### Finding the right biaxial strain in the (110) plane for a target band gap of C (Ia-3)

At what biaxial strain in the (110) plane is the band gap of C (Ia-3) equal to 2.295 eV, within 0.010 eV? We settle this with LDA calculations in Quantum ESPRESSO. Before these calculations, the crystal structures were relaxed with a different method, r2SCAN. Only the settings -2.4, -1.2, 0, +1.2 and +2.4 % can actually be computed here.

At 0 %, the first result is 2.521 eV. This lies above the target. To see which way the value moves, we run at +1.2 % as well and get 2.548 eV. The value moved away from the target, so the next run is at -1.2 %, in the opposite direction, giving 2.417 eV. From a linear estimate, the target should lie near -3.4 %. The closest setting available is -2.4 %, giving 2.299 eV. This lands close enough to 2.295 eV, and we stop.